On the biaxial strain in the (001) plane required for a given density in Ti2SiGeO8 (Immm)

At which biaxial strain in the (001) plane does the density of Ti2SiGeO8 (Immm) reach 4.650 g/cm³, within 0.006 g/cm³? This was determined by r2SCAN calculations in the unnamed plane-wave code. Results can be obtained at 0, +0.5, +1 and +1.5 %, but not at intermediate or further settings.

The first run, at +0.5 %, gives 4.694 g/cm³. So far the value is too high. It is known that stretching a crystal usually lowers its density. The search therefore continues with +1.5 %, and the result is 4.612 g/cm³. A straight line through the last two runs reaches the target at about +1.04 %. The nearest available setting, +1 %, gives 4.652 g/cm³. This result is close enough to the target, within the stated tolerance, and the search ends at this point.

The runs described above are listed below in the order in which they were carried out.

```
strain (%),density (g/cm³)
0.5,4.694
1.5,4.612
1,4.652
```